At which strain along [111] under uniaxial stress does the volume per atom of Ba2YNbO6 (Fm-3m) come to 14.695 Å³, within 0.010 Å³? This question is addressed by PBEsol calculations performed with the unnamed code. The search is restricted to the discrete settings -4.5, -3, -1.5 and 0 %.

The search begins at 0 %, where the value is 14.866 Å³. The present value is too high. Because stretching a crystal usually gives it more volume, the appropriate next setting is -1.5 %, and this yields 14.778 Å³.

From a linear estimate through the last two points, the target should lie at roughly -2.9 %. At -3 %, the closest available setting, we obtain 14.689 Å³. The result agrees with 14.695 Å³ to within the tolerance, so the search ends here, after three runs in total.